At what biaxial strain in the (111) plane does the birefringence of MgO (rock salt) reach -0.0074, within 0.0010? Calculations with PBEsol in VASP answer this. Calculations can be done for 0, +1.5, +3 and +4.5 % and for no other setting.

The first run, at 0 %, gives 0.0000. The value from the first run is too high. That run used an extreme setting, so every remaining setting lies on one side. We try +1.5 % next and get -0.0081. The target is -0.0074, and this result lies within the tolerance. We stop here. The exact value -0.0074 would fall at roughly +1.37 %, by interpolation between runs.